Finding the share of Ge replaced by Si that gives Ge3N4 (Fd-3m) a chosen lattice parameter a

The goal is a lattice parameter a of 7.87 Å for Ge3N4 (Fd-3m), with a tolerance of 0.03 Å. We vary the share of Ge replaced by Si and calculate each case with PBE in VASP. The available settings are limited to 0, 16.7, 50, 83.3 and 100 %. Other settings cannot be computed.

The first run, at 16.7 %, gives 8.22 Å.

That is too high. One run does not show which way to go, so a second run follows at 83.3 %. It gives 7.88 Å. We are now within the tolerance, and the search is complete.